Crystals that contain tantalum: selection by longitudinal speed of sound

Calculations with r2SCAN in the unnamed code, made for one candidate at a time, are used to identify which of 10 crystals that contain tantalum has a longitudinal speed of sound of 5.63 km/s, within 0.04 km/s.

Known values of the mean atomic mass for all candidates appear in the table below.

```
candidate         structure  mean atomic mass (u)
Ta3GaRu2             P4/mmm                   136
TaIrO4                 Cmmm                    73
TaAlCoRu               P4mm                    92
Ta2VN3                  P-6                    76
TaMoN                  P3m1                    97
TaVWC2                  R3m                    88
Ta3WC2                 P3m1                   125
TaNb2Ru3             P4/mmm                   112
Ta2NbVC2               P3m1                    88
BaTaO3     cubic perovskite                    73
```

Guided by earlier results for crystals that contain tantalum, in which a higher mean atomic mass mostly came with a lower longitudinal speed of sound, the search picks its candidates accordingly.

1. As a starting point, Ta2VN3 is calculated, giving a longitudinal speed of sound of 6.76 km/s.
2. This is too high, so a crystal with a higher mean atomic mass comes next: Ta3WC2, whose mean atomic mass is 125 u. It gives 5.63 km/s.

Since its value falls within the tolerance, this crystal is the one sought.